Using VASP 6.6.1 with r2SCAN, several runs were made to find the pressure at which CaAl2SnO6 (R32) has a band gap of 1.79 eV, allowing a difference of 0.01 eV. It should be kept in mind that runs are possible only at 0, 5, 10 and 15 GPa.

At 0 GPa, the first calculation gives 1.66 eV. Since the first result was too low and it came from the setting at the very end of the range, the search had to move in the only direction left. This led to 10 GPa, which gave 1.79 eV. With 1.79 eV at 10 GPa, the target is met, and the search ends after two runs.